Which of 10 crystals of three elements has a minimum direct gap of 1.4 eV, within 0.1 eV? The minimum direct gap is calculated with r2SCAN in VASP 6.6.1, one candidate at a time. The geometries used here had been relaxed with PBE.

The candidates and their known mean atomic mass are as follows.

```
candidate        mean atomic mass (u)
Al6GaSb7 (R3m)                   77.4
YScO3 (P2/m)                     36.4
NbAlO4 (P-4m2)                   30.6
InBN2 (I-42d)                    38.4
ScNbO4 (I4_1/a)                  33.6
AlIn4P5 (R3m)                    64.1
ZrSi3O8 (Fmm2)                   25.3
Hf2In2O7 (C2/m)                  63.5
Zn3CdTe4 (Amm2)                 102.4
B4As3N (Pmm2)                    35.3
```

Earlier results for crystals of three elements show that a higher mean atomic mass mostly comes with a smaller minimum direct gap. This trend guides the choice of candidates.

For ZrSi3O8, the first candidate, the minimum direct gap comes out as 5.4 eV.

This is above the target, so the next candidate has a higher mean atomic mass: Zn3CdTe4, with a mean atomic mass of 102.4 u. It gives 1.3 eV.

This matches the target within the tolerance, so this crystal is the one sought.